This entry determines the biaxial strain in the (010) plane at which the volume per atom of Si3SnO8 (C2/m) reaches 8.615 Å³, within 0.030 Å³, using PBEsol calculations in VASP. Of all possible settings, only -2, -1, 0, +1 and +2 % are covered by calculations.

Starting at 0 % yields 8.846 Å³. It is known that stretching a crystal usually gives it more volume. With the current value too high, the next run uses -1 % and yields 8.722 Å³. Drawing a straight line through the two latest results puts the target near -1.9 %. At -2 %, the nearest setting, the result is 8.602 Å³. That result meets the target of 8.615 Å³ within the tolerance, so no further runs are needed.